Searching among crystals of space group P-62m for a target density

The target is a density of 19.4 g/cm³, within 0.3 g/cm³, among 10 crystals of space group P-62m. Calculations with EAM in LAMMPS were done for one candidate at a time.

Below is a table of the candidates with their mean atomic mass, which is already known.

```
candidate	mean atomic mass (u)
Mg5Pb	54.8
TiAl5	30.5
FeCo5	58.4
Zr3Al3NiCu2	60.0
Ti5Ta	70.0
Ti5Al	44.4
ZrTi5	55.1
AlAg5	94.4
Pd5Mo	104.7
Pt5Mo	178.6
```

Previous results indicate that, for crystals of space group P-62m, those with a higher mean atomic mass tend to have a higher density as well. I used this to select the candidates. For the first candidate, Ti5Ta, the density is 6.5 g/cm³. The value is below the target, so the next candidate has a higher mean atomic mass. This is Pt5Mo (178.6 u), which gives 19.3 g/cm³. This is within the tolerance, so this crystal is the one that was being looked for.